### Matching a required surface energy across films that contain copper

The aim was to find, among 11 films that contain copper, a crystal whose surface energy equals 1.98 J/m² to within 0.05 J/m². Each candidate was calculated in turn using EAM in LAMMPS 22 Jul 2025.

Earlier calculations provide the mean nearest-neighbour distance of each candidate. These are collected in the following table.

| candidate | crystal structure | film | mean nearest-neighbour distance (Å) |
|---|---|---|---|
| CuAu(110) | P4/mmm | 10.0 Å | 2.6385 |
| CoCuAg2(100) | Ama2 | 8.6 Å | 2.5917 |
| AlCu3Pt4(100) | I4/mmm | 9.9 Å | 2.6021 |
| Cu3AgPt2(010) | Amm2 | 7.4 Å | 2.5866 |
| CuAu2Pt3(100) | C2/m | 8.6 Å | 2.6378 |
| Cu5Au2(100) | C2/m | 13.1 Å | 2.5237 |
| TiAl2Cu(100) | Imm2 | 6.8 Å | 2.7062 |
| CoCu3Ag(010) | Imm2 | 7.3 Å | 2.5357 |
| AlCuAg2(11-20) | P3m1 | 7.1 Å | 2.6628 |
| NiCu2Pt(010) | C2/m | 3.9 Å | 2.4992 |
| Al5Cu(001) | P2/m | 6.7 Å | 2.6639 |

Earlier data for films that contain copper suggest that the mean nearest-neighbour distance and the surface energy vary in opposite directions: where the mean nearest-neighbour distance is larger, the surface energy is mostly lower. The choice of candidates followed this pattern.

The search started with AlCuAg2(11-20), yielding 1.21 J/m². The result lies below the target. The next candidate, CoCu3Ag(010), has a smaller mean nearest-neighbour distance (2.5357 Å) and gave 1.51 J/m². To raise the value, a candidate with a smaller mean nearest-neighbour distance was selected. NiCu2Pt(010), with 2.4992 Å, gave 2.43 J/m². A linear estimate based on the two latest results puts the target near a mean nearest-neighbour distance of 2.5171 Å. The nearest remaining candidate is Cu5Au2(100), with 2.5237 Å, which yielded 1.68 J/m². On the basis of the results obtained so far and the rule that guided the search, the sought crystal should have a mean nearest-neighbour distance between 2.4992 Å and 2.5237 Å. None of the untried candidates falls within this range. The closest value found was that of Cu5Au2(100), at 1.68 J/m².